Searching among crystals that contain gallium for a given band gap

This section searches 12 crystals that contain gallium for a band gap of 5.54 eV, with a tolerance of 0.20 eV. The band gap is calculated for each candidate in turn, with HSE06@PBE in GPAW 26.7.0. The calculations start from structures that had already been relaxed with PBE. The candidates and their known mean atomic mass are as follows:

| candidate | structure | mean atomic mass (u) |
|---|---|---|
| Ga6P5N | C222 | 48.93 |
| Ga4SbAsP2 | Pmm2 | 67.19 |
| Mg2Al3GaO8 | C2/m | 23.38 |
| GaInBP3 | Cm | 48.05 |
| Ga5In3P8 | P3m1 | 58.80 |
| AlGa4InP6 | P3m1 | 50.54 |
| Al5GaAs4P2 | Cm | 47.19 |
| AlGaIn3As2P3 | Cm | 68.39 |
| Al2Ga2AsP3 | Cm | 45.16 |
| GaIn3P4 | P-4m2 | 67.26 |
| Al2Ga3In3P8 | P3m1 | 53.46 |
| Li4AlGa3O8 | C2 | 24.49 |

Among crystals that contain gallium, a higher mean atomic mass has mostly gone with a smaller band gap in earlier results, and the search uses this as a guide.

1. Starting with AlGa4InP6, the band gap comes out at 1.66 eV.
2. The result is below the target. The next candidate, Mg2Al3GaO8, has a lower mean atomic mass of 23.38 u and gives 5.54 eV.

With this result the target is met, and the search among the crystals is complete.